Calculations with PET-OMAD-S in UPET are used to find the biaxial strain in the (001) plane at which the mean nearest-neighbour distance of GaAlSb2 (P-4m2) comes to 2.648 Å, allowing a deviation of 0.002 Å. Calculations can be performed only at the following settings: -1.2, 0, +1.2 and +2.4 %.

At +1.2 %, the starting point, the result is 2.665 Å. The value obtained so far is too high. Since stretching a crystal usually moves its atoms apart, the next run is made at -1.2 %, which gives 2.642 Å. Since the results at -1.2 % and +1.2 % lie on either side of the target, a setting between them, 0 %, is chosen next. The value obtained is 2.653 Å. No available setting meets the tolerance. The results for -1.2 % and 0 %, which are neighbours, enclose the target of 2.648 Å, and linear interpolation between them places it at about -0.5 %. The nearest result is that of 0 %, namely 2.653 Å.